Calculations with LDA in CP2K are used to find which of 13 crystals that contain oxygen reaches a band gap of 3.8 eV, within 0.1 eV. We go through the candidates one by one. Before we begin, it helps to see what is known. Earlier calculations give the following formation energies for the candidates.

| candidate | structure | formation energy (eV/atom) |
|---|---|---|
| ZnFeO2 | P4/mmm | -1.265 |
| ZrO2 | CdI2 type | -3.515 |
| Na4GeO3 | Cc | -1.598 |
| TiSnPb2O6 | Pmm2 | -2.057 |
| AlGaCu2O4 | P-3m1 | -1.928 |
| MgZnCu2O4 | Pmmm | -1.437 |
| CdBiO3 | R3 | -1.088 |
| ScAlO3 | Cm | -3.514 |
| Al2GaInO6 | P-6m2 | -2.285 |
| ZnCu3O4 | P4mm | -0.727 |
| ZnO | P4_2/mnm | -1.608 |
| CuO | wurtzite | -0.605 |
| LaIn4Bi3O12 | Pm | -1.820 |

A trend from earlier results guides the choice. Among crystals that contain oxygen, those whose formation energy is higher mostly have a band gap that is smaller. We start the search with Al2GaInO6 and obtain 2.0 eV. Too low. To bring the value up, we move to a lower formation energy. The next candidate is ZrO2 with -3.515 eV/atom, and it gives 3.8 eV. The result lies within the tolerance, so we have found the crystal we wanted after two runs.